Among 12 crystals that contain tungsten, I searched for one with a formation energy of -1.6919 eV/atom, to within 0.0800 eV/atom, calculating candidates one by one with vdW-DF-cx in SIESTA. Below are the candidates with their known mean atomic mass.

| candidate | mean atomic mass (u) |
|---|---|
| W4Te5S3 (Pm) | 122.46 |
| PtWSe4 (P2/m) | 115.80 |
| Ti3Cu4W (I4mm) | 72.70 |
| HfW3N4 (C2/m) | 98.25 |
| ReWS4 (P-3m1) | 83.05 |
| PtWS4 (P2/m) | 84.53 |
| NbW (Cmmm) | 138.37 |
| WMoO6 (Amm2) | 46.97 |
| NbPtIrW5 (Pmm2) | 174.93 |
| HfWN2 (P-6m2) | 97.59 |
| W2MoO9 (Cmmm) | 50.64 |
| WSnO5 (I4mm) | 54.65 |

In earlier results for crystals that contain tungsten, the mean atomic mass and the formation energy mostly rise together, with a higher mean atomic mass usually meaning a higher formation energy. This guides my choice.

The first candidate is WMoO6, and its formation energy comes out as -2.2163 eV/atom.

That is too low, so I take a crystal with a higher mean atomic mass: ReWS4, with 83.05 u. It gives -0.8606 eV/atom.

Going by a straight line through the last two results, the target lies near a mean atomic mass of 60.93 u. The closest remaining candidate is WSnO5, at 54.65 u, which gives -1.7205 eV/atom.

This crystal meets the target within the tolerance, and I stopped after three runs.